Target volume per atom: a search among crystals that contain lanthanum

Search over 10 crystals that contain lanthanum. Target volume per atom: 24.6 Å³ within 0.7 Å³. Each candidate is a separate PBEsol calculation in the unnamed code.

The mean atomic mass is already known for every candidate:

\begin{tabular}{lr}
\hline
candidate & mean atomic mass (u) \\
\hline
La3Ti2AlO9 (P4/mmm) & 45.6 \\
LaAs2 (P2\_1/c) & 96.3 \\
LaTiGe2 (Cmcm) & 83.0 \\
RbLaSeO (Pmm2) & 79.8 \\
LaInO (P4/nmm) & 89.9 \\
LaMnBiAs (I4/mmm) & 119.4 \\
KLaCrO3 (Imm2) & 46.3 \\
LaAl3Pd2 (P6/mmm) & 72.1 \\
La2LuAlO6 (P4/mmm) & 57.6 \\
La3Ce (Cu3Au type) & 139.2 \\
\hline
\end{tabular}

Guide for this search: among crystals that contain lanthanum, those with a higher mean atomic mass mostly have a larger volume per atom. This comes from earlier results.

Candidate 1 is LaTiGe2. The calculated volume per atom is 21.0 Å³. Too low. So the next pick has a higher mean atomic mass. LaAs2, with 96.3 u, gives 24.2 Å³. The target was 24.6 Å³. This crystal meets it. No further candidates are needed.